We searched for the biaxial strain in the (10-10) plane at which LiAsF6 (R-3) had a density of 3.248 g/cm³, allowing a deviation of 0.007 g/cm³. All runs used PBE in SIESTA. We restricted ourselves to 0, +1, +2 and +3 %, because no calculations could be carried out at any other setting.

As a starting point we chose 0 %. The result was 3.291 g/cm³. At this point the value was too high. We knew that stretching a crystal usually lowers its density, so we chose +1 % as the next setting, on the side that this pointed to. It gave 3.244 g/cm³. This met the target of 3.248 g/cm³ within the tolerance, so we stopped.